Take Ti7C3N4 (I4mm). We change its biaxial strain in the (001) plane until the mean nearest-neighbour distance is 2.088 Å, within 0.001 Å. The calculations are PBEsol, done in VASP 6.6.1. Nothing between the listed points is computed. The available settings are 0, +1, +2 and +3 %.

At 0 %, the first run gives 2.110 Å. With the extreme setting yielding an excessive value in the first run, the remaining candidates all lie on a single side. The subsequent calculation at +2 % returns 2.096 Å. Use the last two points for a linear estimate. That gives about +3.1 %. The available setting nearest to it is +3 %, with 2.088 Å. This is close enough to 2.088 Å. We are done, after three runs.